Of 11 films that contain tellurium, the one whose electron affinity equals 4.69 eV to within 0.09 eV is to be identified. Calculations are done singly, with HSEsol using VASP. All calculations start from geometries relaxed with PBE.

The candidates and their band gap, as obtained in earlier calculations, are as follows.

| candidate | crystal structure | film | band gap (eV) |
|---|---|---|---|
| ZnCdTe2(11-20) | P3m1 | 4.5 Å | 3.170 |
| In2TeS(100) | Pmn2_1 | 8.5 Å | 1.819 |
| Ge2SnTeSe2(11-20) | P3m1 | 6.2 Å | 0.987 |
| CaHfTeO2(100) | I4mm | 7.6 Å | 1.797 |
| InTe(100) | I4/mcm | 4.3 Å | 1.119 |
| Cd2HgTe2Se(100) | I-4m2 | 9.2 Å | 1.527 |
| GeSn2Te2Se(11-20) | P3m1 | 8.7 Å | 1.077 |
| Na4MgTe2Cl2(100) | I4/mmm | 8.8 Å | 1.914 |
| ZnHg2Te3(010) | Imm2 | 20.6 Å | 0.853 |
| RbCuTe(100) | P4/nmm | 9.4 Å | 1.458 |
| GeTe(11-20) | R3m | 10.6 Å | 0.966 |

Earlier results for films that contain tellurium show that those with a larger band gap mostly have a smaller electron affinity. This trend guides the choice of candidates here.

1. For CaHfTeO2(100), the first candidate, the calculation gave 1.68 eV.
2. The result falls short of the target. The next candidate is therefore ZnHg2Te3(010), whose band gap is smaller at 0.853 eV. Its result was 4.65 eV.

The result matches the target of 4.69 eV, so this is the crystal that was looked for. The search took two runs.